### Which of the crystals of space group P6_222 meets the formation energy requirement

Among 10 crystals of space group P6_222, we look for one whose formation energy equals -1.79 eV/atom within 0.06 eV/atom. VASP calculates the formation energy at the PBE+U level for one candidate at a time.

The mean atomic mass is known beforehand for each candidate:

```
candidate  mean atomic mass (u)
GdPt2C                   139.86
LiFeGeO4                  28.49
NaMnAlO4                  24.13
MnAgGeO4                  42.78
CrCuGeO4                  36.02
EuPt2C                   138.53
CrAgGeO4                  42.36
FeAgGeO4                  42.91
NaCoGeO4                  31.22
EuPt2B                   138.23
```

Within crystals of space group P6_222, a higher mean atomic mass mostly means a higher formation energy, as earlier results show. This trend steers the selection.

We start with CrAgGeO4, which gives -1.58 eV/atom. To bring the value down, we pick a crystal with a lower mean atomic mass, NaMnAlO4 at 24.13 u. It gives -2.24 eV/atom. A straight line through the last two results puts the target at a mean atomic mass of about 36.56 u. The closest remaining candidate is CrCuGeO4, at 36.02 u, and it gives -1.58 eV/atom. A linear estimate places the target at about 32.24 u in mean atomic mass, so we run NaCoGeO4, whose mean atomic mass of 31.22 u is nearest. The result is -1.76 eV/atom. This crystal meets the target of -1.79 eV/atom, so the search ends after four runs.